The aim is to find, among 13 crystals of four elements, one with a density of 6.5 g/cm³, to within 0.1 g/cm³. Candidates are calculated one after another with PBEsol, using VASP 6.6.1.

The table below gives the known mean atomic mass of each candidate.

| candidate | mean atomic mass (u) |
|---|---|
| Mg2HgPbSe4 (P3m1) | 96.5 |
| TaNbAs2O8 (Pm) | 46.0 |
| CdHg6Te4Se3 (R3m) | 147.4 |
| GePbSeS (Pmc2_1) | 97.7 |
| Ga4TeSeO4 (Cmmm) | 54.9 |
| Al4CoNi2Rh (P4/mmm) | 48.4 |
| Ba2LaCu3O7 (Pmmm) | 55.1 |
| In2Au3Pd2Ge3 (P2/m) | 125.1 |
| LaTa2TlO7 (P4/mmm) | 74.3 |
| Mg3In2GeO8 (Cm) | 35.9 |
| ZrHfSi2O8 (I-4m2) | 37.8 |
| Sc2RuBiO6 (R3) | 49.6 |
| TiNbSn2O6 (P4/mmm) | 47.4 |

Among crystals of four elements, a higher mean atomic mass has mostly gone with a higher density in earlier results. The search uses this to pick candidates. First calculated: Mg3In2GeO8, giving 5.1 g/cm³. The value falls short, so the next choice is LaTa2TlO7, with a higher mean atomic mass of 74.3 u. It comes out at 8.2 g/cm³. Through the last two results a straight line suggests a mean atomic mass near 53.2 u. Ga4TeSeO4, at 54.9 u, is the nearest of the remaining candidates and gives 6.5 g/cm³. This crystal is the one that was looked for, so the search stops here.